Finding a crystal with the wanted electron affinity among films with (11-20) faces that contain bismuth

To find which of 14 films with (11-20) faces that contain bismuth had an electron affinity of 2.7 eV (tolerance 0.1 eV), I calculated the electron affinity candidate by candidate using the unnamed code with r2SCAN. Values of mean nearest-neighbour distance for all candidates were available from earlier calculations, as follows:

| candidate | crystal structure | film | mean nearest-neighbour distance (Å) |
|---|---|---|---|
| GaInBiAs(11-20) | R3m | 13.2 Å | 2.5666 |
| SrBi2O6(11-20) | P-31m | 8.4 Å | 2.1039 |
| KBiS2(11-20) | R-3m | 10.4 Å | 2.8119 |
| Sr2ScBiO6(11-20) | R-3 | 8.7 Å | 2.1059 |
| TiAlBi2O6(11-20) | R-3 | 11.1 Å | 1.9196 |
| Li2NbBiO6(11-20) | R-3 | 10.4 Å | 1.9420 |
| Ga2BiSb(11-20) | R3m | 11.2 Å | 2.6701 |
| InBiSbAs(11-20) | R3m | 4.1 Å | 2.7434 |
| NaBiO3(11-20) | R-3 | 8.4 Å | 2.1093 |
| AlInBiAs(11-20) | R3m | 11.2 Å | 2.5656 |
| InBiO3(11-20) | R3c | 8.8 Å | 2.1129 |
| K2ZnCdBi2(11-20) | P-6m2 | 4.8 Å | 2.8926 |
| BaAgBi(11-20) | P6_3/mmc | 4.9 Å | 2.9779 |
| AlGaBi2(11-20) | P3m1 | 4.5 Å | 2.7079 |

I relied on a trend seen in earlier results for films with (11-20) faces that contain bismuth: a larger mean nearest-neighbour distance mostly came with a smaller electron affinity. I started with SrBi2O6(11-20), which gave 6.0 eV. Too high, so I moved to a larger mean nearest-neighbour distance and tried BaAgBi(11-20), whose mean nearest-neighbour distance is 2.9779 Å. The result was 2.7 eV. Since that was close enough to 2.7 eV, this crystal was the one sought.